Here we search for the biaxial strain in the (0001) plane that brings the volume per atom of MoTe3O12 (R-3) to 12.67 Å³, to within 0.01 Å³. Each trial is a calculation with PBE in VASP 6.6.1. Only -0.5, 0, +0.5 and +1 % are available as settings for the runs, and any answer must be chosen from among them.

A first run at 0 % gives us 12.75 Å³. Since the result so far is too high and since stretching a crystal usually gives it more volume, the sensible next step is −0.5 %. Running it gives 12.67 Å³. That result is close enough to the target, 12.67 Å³, and the search ends after two runs.